This section follows a search for the thickness of a film with (001) faces that brings the minimum direct gap of MgTa2O6 (P4_2/mnm) to 2.63 eV, with a tolerance of 0.02 eV, based on PBEsol runs in VASP 6.6.1. Runs are available at 4.6, 9.2, 13.8 and 18.4 Å and at no other settings, which means the setting in question can only be one of these.

The search begins at 9.2 Å, where the result is 2.58 eV. Since the value is too low and one run cannot indicate the direction, a second calculation is carried out at 13.8 Å, with a result of 2.63 eV. Since the value is within the tolerance, the search ends at this run, having used two runs in total.